Among 12 point defects in crystals that contain gallium, we look for a change in volume per atom of 1.24 %, give or take 0.09 %. The candidates are calculated one after another using rVV10 in the unnamed plane-wave code. Here is the distance to the site's neighbours of each candidate, as found in earlier calculations.

```
candidate    crystal structure                      defect  mean distance to neighbours (Å)
GaSe                  P6_3/mmc  Te-doped, cell of 32 atoms                             2.66
GaIn3Se3S                 P3m1  Si-doped, cell of 32 atoms                             2.49
Ga8Se5S3                  P3m1   P-doped, cell of 48 atoms                             2.37
Ga4Te3S                     Cm  Si-doped, cell of 32 atoms                             2.57
Ga3InSe4                  P3m1  Si-doped, cell of 32 atoms                             2.42
GaTlSeS                  P-6m2                    5.56% Pb                             3.03
GaS                       R-3m  Cd-doped, cell of 28 atoms                             2.57
Ga3InTeS3                 P3m1  Zn-doped, cell of 32 atoms                             2.44
GaInSeS                  P-6m2  Cl-doped, cell of 32 atoms                             2.61
AlGa5In2Se8               P3m1  Hg-doped, cell of 64 atoms                             2.68
Al3Ga5Se4S4               P3m1   P-doped, cell of 48 atoms                             2.34
GaGe2SbTe5                P3m1  Sn-doped, cell of 36 atoms                             3.16
```

Among point defects in crystals that contain gallium, a larger distance to the site's neighbours has mostly gone with a larger change in volume per atom in earlier results, which helps us decide what to try.

First up is Si-doped GaIn3Se3S. Its change in volume per atom is 0.05 %. Too low. We move to GaTlSeS with 5.56% Pb, whose distance to the site's neighbours is larger at 3.03 Å, and get 1.18 %. That lies close enough to 1.24 %, so this is the crystal the search was meant to find.